Calculations with PBE+D3(BJ) in VASP 6.6.1 were used to find the biaxial strain in the (111) plane that brings the band gap of CsI (rock salt) to 4.041 eV within 0.006 eV. Atomic positions and cell parameters were taken from earlier relaxations with PBEsol. The computed settings are restricted to 0, +1, +2 and +3 %.

The search starts at +2 %, with a result of 3.971 eV.

The result lies below the target. A second run at 0 %, needed to establish the direction, gives 4.043 eV.

The deviation from the target of 4.041 eV is within the tolerance, and the search ends after two runs.